The target was an effective hole mass of 2.23 mₑ for Ta2O5 (Cmmm), within 0.01 mₑ, reached by varying the biaxial strain in the (100) plane. The calculations used PBE in Quantum ESPRESSO. Runs were possible only at -0.5, 0, +0.5 and +1 %.

Run 1 was made at +1 % and gave 2.29 mₑ.
The search opened at an extreme setting. The value there exceeded the target, so the next run moved inward to +0.5 %, which yielded 2.26 mₑ.
A linear estimate from the last two runs put the target near 0.00 %. The run at 0 %, the closest setting available, gave 2.23 mₑ.
The result fell inside the tolerance, so no further runs were made. The search took three runs.